# Finding the strain along [010] under uniaxial stress that gives Zr3HfO8 (Pmm2) a chosen volume per atom

This entry seeks the strain along [010] under uniaxial stress at which Zr3HfO8 (Pmm2) has a volume per atom of 11.215 Å³. A deviation of 0.006 Å³ is accepted. The runs use PET-MAD-S 1.6 in UPET. Only the settings -1, 0, +1 and +2 % are available for runs.

A first calculation at +1 % yields 11.296 Å³.

The result up to now is too high. The relevant fact is that stretching a crystal usually gives it more volume. This points toward 0 %. At 0 % the value is 11.256 Å³.

The last two runs define a straight line. It meets the target at about -1.0 %. At -1 %, the nearest setting, the value is 11.215 Å³.

The result matches the target of 11.215 Å³ within the tolerance. The search stops after three runs.

The runs are summarized below. The rows follow the sequence of calculations.

```
strain (%)  volume per atom (Å³)
1                         11.296
0                         11.256
-1                        11.215
```